Here the task was to find, among 11 crystals of four elements, a crystal with a density of 6.4 g/cm³ (tolerance 0.3 g/cm³). We worked through them one by one with optB86b-vdW calculations in VASP. For every candidate the mean atomic mass was on hand from the start, listed in the table below.

```
candidate    structure  mean atomic mass (u)
Mn3GaCo3Si        P4mm                    55
SnBiSbSe4          R3m                   109
AlInSbP           P3m1                    74
Al2GaAg3S6        P31m                    53
MgSiAsP     I2_12_12_1                    40
Ti2NbMoC4         P2/m                    42
HfTi2CN2        I4/mmm                    52
ZrHfRe2Si2          Pm                   116
TaW2MoS8          Pmm2                    75
ZrHfRe2Si2       P-62m                   116
Si2GeSnN4          I-4                    38
```

We relied on a trend from earlier results for crystals of four elements: a higher mean atomic mass mostly came with a higher density.

We picked ZrHfRe2Si2 (P-62m) to start with, and it came out at 12.2 g/cm³. It was too high, so we went for a crystal with a lower mean atomic mass. That was Mn3GaCo3Si, at 55 u, and it came out at 8.1 g/cm³. To bring the value down, the next pick had a lower mean atomic mass. It was Si2GeSnN4, whose mean atomic mass was 38 u, and the result was 4.9 g/cm³. The linear estimate from the last two results gave a mean atomic mass of about 46 u for the target. Nearest among the rest was Ti2NbMoC4, at 42 u, with a result of 6.6 g/cm³. This was the crystal we wanted, so we stopped there.